Target: a uniaxial stress of -2.74 GPa for Ge (diamond), within 0.30 GPa. The setting to vary is the strain along [111] under uniaxial stress. All runs use PBE in VASP. The search is limited to -2.4, -1.2, +1.2 and +2.4 %. Runs cannot be made at any other setting.

The opening run uses +2.4 %. It yields 2.73 GPa. The value so far is too high. It is known that more stretching needs more tensile stress. The next setting is therefore +1.2 %. It gives 1.40 GPa. A linear estimate from the last two runs points to about -2.5 %. The closest setting that can be used is -2.4 %. The result there is -2.90 GPa. The result meets the target of -2.74 GPa within the tolerance. The search stops after three runs.

This table repeats each run described above. The rows keep the original order.

| strain (%) | uniaxial stress (GPa) |
|---|---|
| 2.4 | 2.73 |
| 1.2 | 1.40 |
| -2.4 | -2.90 |